# Finding the thickness of a film with (100) faces that gives MgZnCdO3 (Imm2) a set minimum direct gap

The question is which thickness of a film with (100) faces brings the minimum direct gap of MgZnCdO3 (Imm2) to 1.10 eV, within 0.01 eV. Each run uses PBEsol in VASP 6.6.1. The search is limited to runs at 5, 6.7, 8.3 and 10 Å.

The search starts at 10 Å and gets 0.94 eV.

The first run used the extreme setting and gave a value that is too low, so only settings on one side remain. The next is 6.7 Å, which gives 1.10 eV.

That meets the target of 1.10 eV within tolerance. The search stops here, after two runs.